Finding the shear strain between [110] and [001] that gives KNbO3 (P4mm) a chosen band gap

I wanted to know at which shear strain between [110] and [001] the band gap of KNbO3 (P4mm) reaches 2.024 eV, within 0.006 eV. I answered this with calculations using WC in ABINIT 10.8.3. Before the calculations, the crystal structures had been relaxed with HSE06. The answer has to come from runs at 0, +1.8, +3.6 and +5.4 %, as I cannot run at any other setting.

At 0 %, the first run gives 1.597 eV. At the extreme setting used first, the result was too low. I therefore turned to the remaining side and ran +1.8 %, which gives 1.968 eV. The last step went the right way but not far enough, so I ran +5.4 %, further on. It gives 2.038 eV. The target lies between the results at +1.8 % and +5.4 %, so I ran +3.6 %, which lies between them. It gives 2.006 eV. The target of 2.024 eV lies between the results for +3.6 % and +5.4 %, two neighbouring settings, but neither result is within the tolerance. The closer of the two is +5.4 %, with 2.038 eV. A straight line between the two results reaches 2.024 eV at about +4.6 %.